The task is to find the strain along [100] under uniaxial stress at which TaAlS4 (Cmmm) has a transverse strain of -0.26 %, to within 0.03 %. The calculations use PBEsol in SIESTA. Keep in mind that runs are possible only at -2, -1, +1 and +2 %.

The first run, at +1 %, gives -0.14 %. The value so far is too high. Since a crystal that is stretched in one direction usually shrinks across it, the next run uses +2 %, which gives -0.28 %. This matches the target of -0.26 % within the tolerance, so the search stops after two runs. To hit -0.26 % exactly, interpolation between the runs suggests about +1.86 %.